# The biaxial strain in the (0001) plane at which GaInTeSe (R3m) reaches a target maximum zone-centre phonon frequency without LO shift

Which biaxial strain in the (0001) plane yields a maximum zone-centre phonon frequency without LO shift of 245 cm⁻¹ (within 1 cm⁻¹) for GaInTeSe (R3m)? We answer with PBE+D3(BJ) calculations in VASP. Only -3, -1.5, 0, +1.5 and +3 % are available as settings for the runs.

At 0 %, the first calculation yields 250 cm⁻¹.

That is too high, and one run does not show which way to go, so we try −1.5 %. It gives 256 cm⁻¹.

A straight line through the last two runs reaches the target at about +1.2 %. The nearest available setting, +1.5 %, gives 245 cm⁻¹.

The result meets the target 245 cm⁻¹ within the tolerance, and we stop here after three runs.